## Finding the biaxial strain in the (001) plane that gives SrCl2 (fluorite) the right minimum direct gap

The aim here is to find the biaxial strain in the (001) plane at which the minimum direct gap of SrCl2 (fluorite) reaches 5.784 eV, within 0.010 eV. Calculations with LAK in VASP provide the answer. Because runs can only be performed at 0, +1, +2 and +3 %, the question comes down to choosing among these settings.

To begin with, a run at 0 % gives 5.937 eV. The search began at the edge of the range, where the result turned out too high. That narrowed the options to settings on one side only, and the following run, with +1 %, gives 5.860 eV.

A straight line through the last two runs reaches the target at about +2.0 %. The nearest available setting is +2 %, which gives 5.780 eV. The result sits close enough to the target to count as a hit, and the search finishes after three runs.